**A target effective hole mass among crystals of three elements**

We're looking through 14 crystals of three elements for an effective hole mass of 1.829 mₑ, with a tolerance of 0.050 mₑ. The effective hole mass of each candidate is calculated with PBEsol in FLEUR MaX-R8.1 as we go.

The table below lists the minimum direct gap of each candidate, known from earlier calculations.

```
candidate     structure  minimum direct gap (eV)
SiSnC2             P3m1                    1.965
LiMgAs     half-Heusler                    1.655
MgSnO3              R-3                    2.946
Si7SnC8            P3m1                    2.481
CdZnS2            P-4m2                    1.378
AlInAs2           P-4m2                    0.630
YInN2             P-4m2                    1.464
Ga2AsP             P3m1                    0.830
Al3InP4           P-43m                    1.639
CaZn2P2           P-3m1                    1.018
YGaN2              R-3m                    1.925
LaScO3            P-6m2                    1.934
Ba3PbS4           Pm-3m                    1.661
NaInSe2            R-3m                    1.216
```

So for crystals of three elements, earlier results say the minimum direct gap and the effective hole mass mostly rise together. A larger minimum direct gap tends to mean a larger effective hole mass, and we pick on that basis.

First up is CdZnS2, at 0.314 mₑ. The result lies below the target. The next candidate therefore has a larger minimum direct gap, namely MgSnO3 at 2.946 eV, and gives 1.818 mₑ. So the search is over, since this crystal is the one being looked for.